At which share of As replaced by Sb does Cs2MgAsI (Ima2) have a mean nearest-neighbour distance of 3.08 Å, to within 0.01 Å? Calculations with LDA in VASP are used to answer this. At present, the calculations can be carried out at 0, 25, 50, 75 and 100 % only.

Starting at 0 %, the calculation gives 3.03 Å. Too low at the extreme setting means the remaining settings are all on one side. The next run uses 25 % and returns 3.05 Å. The last change moved toward the target without reaching it, and 50 %, further on, gives 3.08 Å. With this result inside the tolerance, no further runs are needed.